**Finding the thickness of a film with (100) faces that gives YClO (P4/nmm) the wanted ionisation energy**

To find the thickness of a film with (100) faces that brings the ionisation energy of YClO (P4/nmm) to 6.2 eV, within a tolerance of 0.1 eV, a sequence of PBE calculations was run with VASP. It should be kept in mind that the available settings are limited to 3.9, 5.9, 7.8 and 9.8 Å.

The opening run is made at 9.8 Å and returns 6.0 eV. A value that is too low at the very end of the range leaves only the settings on one side to be tried, and the search accordingly moved to 5.9 Å, where the result was 6.7 eV. The values at 5.9 Å and 9.8 Å fall on either side of the target, which leads to a calculation at 7.8 Å between them, with the result 6.2 eV. This lies within the tolerance, and the search ended there.